The aim is to find the biaxial strain in the (0001) plane that gives Si3N4 (P6_3/m) a minimum direct gap of 6.00 eV, to within 0.01 eV. Runs with HSE06@PBE in GPAW 26.7.0 settle the question. All calculations start from structures that had already been relaxed with PBEsol. Runs are available only at the following settings: -1, -0.5, 0, +0.5 and +1 %.

The search starts at 0 %, which gives 6.03 eV. Since the result lies above the target and one run says nothing about the trend, a second run is made at +0.5 %. It yields 6.07 eV. A straight line through the last two runs reaches the target at about -0.38 %. The nearest available setting is -0.5 %, which gives 5.99 eV. At -0.5 % the value is 5.99 eV, which meets the target of 6.00 eV. This took three runs in all.